Which strain along [11-20] under uniaxial stress brings the volume per atom of MgCO3 (R-3c) to 9.67 Å³, give or take 0.01 Å³? The answer comes from PBE calculations in VASP 6.6.1. No values are stored for settings other than 0, +1.2, +2.4 and +3.6 %.

First, at 0 %: 9.62 Å³. It is known that stretching a crystal usually gives it more volume. With the current value too low, the next setting is +2.4 %, and it gives 9.73 Å³.

Drawing a straight line through the last two results puts the target near +1.1 %. The closest setting on offer, +1.2 %, gives 9.67 Å³. That result is close enough to 9.67 Å³, and the search stops after three runs.

For reference, the runs described above appear in the following table in the sequence in which they were performed.

\begin{tabular}{lr}
\hline
strain (\%) & volume per atom (Å³) \\
\hline
0 & 9.62 \\
2.4 & 9.73 \\
1.2 & 9.67 \\
\hline
\end{tabular}